Target for this search: a Young's modulus of 103.88 GPa, within 7.00 GPa, among 9 crystals of space group P3m1. Candidates are calculated in turn with SevenNet-l3i5 in SevenNet. Listed here is mean nearest-neighbour distance for the candidates, as found in earlier calculations.

```json
[
  {"candidate": "HfWCN", "mean nearest-neighbour distance (Å)": 2.20},
  {"candidate": "Si5Ge6Sn", "mean nearest-neighbour distance (Å)": 2.45},
  {"candidate": "MnCd2SeS2", "mean nearest-neighbour distance (Å)": 2.54},
  {"candidate": "Al6CoNiRu", "mean nearest-neighbour distance (Å)": 2.43},
  {"candidate": "La2HSeSF", "mean nearest-neighbour distance (Å)": 2.62},
  {"candidate": "Nb2GeC", "mean nearest-neighbour distance (Å)": 2.14},
  {"candidate": "Hg4SeS3", "mean nearest-neighbour distance (Å)": 2.62},
  {"candidate": "Ti3Mo3Si2C4", "mean nearest-neighbour distance (Å)": 2.21},
  {"candidate": "Ti2NbAs2C", "mean nearest-neighbour distance (Å)": 2.39}
]
```

Guiding the choice is a rule from earlier results for crystals of space group P3m1: as mean nearest-neighbour distance rises, Young's modulus mostly falls. The search begins with Ti3Mo3Si2C4, which gives 208.21 GPa. Too high. Next is Al6CoNiRu, whose mean nearest-neighbour distance of 2.43 Å is larger, with a result of 53.49 GPa. Joining the last two results by a straight line gives a mean nearest-neighbour distance of about 2.36 Å. Ti2NbAs2C, with 2.39 Å, is nearest among those left and yields 148.40 GPa. After three runs, the search has not found the wanted crystal. The results so far, together with the rule that guided the search, place its mean nearest-neighbour distance between 2.39 Å and 2.43 Å, yet none of the untried candidates falls in that range. The closest result came from Ti2NbAs2C, with 148.40 GPa.